The aim is to find, among 12 crystals that contain nitrogen, a crystal whose effective electron mass is 0.274 mₑ within 0.010 mₑ. Each candidate is calculated in turn with GLLB-SC in GPAW. The crystal structures had been relaxed beforehand with a different method, PBEsol.

We list the band gap of the candidates in the table below. The values are taken from earlier calculations.

| candidate | structure | band gap (eV) |
|---|---|---|
| Sr2BIN2 | R-3m | 5.169 |
| AlN | wurtzite | 6.448 |
| MgGeN2 | I-42d | 4.536 |
| HfSi3GeSnN8 | Pm | 3.536 |
| As2PN5 | Cm | 3.354 |
| ZrZnAl2N4 | Pm | 4.136 |
| ZnSiN2 | P3m1 | 1.917 |
| ScInN2 | P3m1 | 2.657 |
| Al2GaInN4 | P-42m | 3.316 |
| ZrSi3GeSnN8 | R3m | 2.183 |
| AlGaInB5N8 | Pm | 4.087 |
| Hf2Si3GeN8 | Pm | 3.997 |

For crystals that contain nitrogen, earlier results link the band gap to the effective electron mass. Those with a larger band gap mostly have a larger effective electron mass. The search makes use of this trend.

The first candidate is AlGaInB5N8, with an effective electron mass of 0.669 mₑ. Too high a result calls for a smaller band gap. The candidate ZnSiN2, at 1.917 eV, gives 0.269 mₑ. This value is within the tolerance. The search ends with this crystal, after two runs.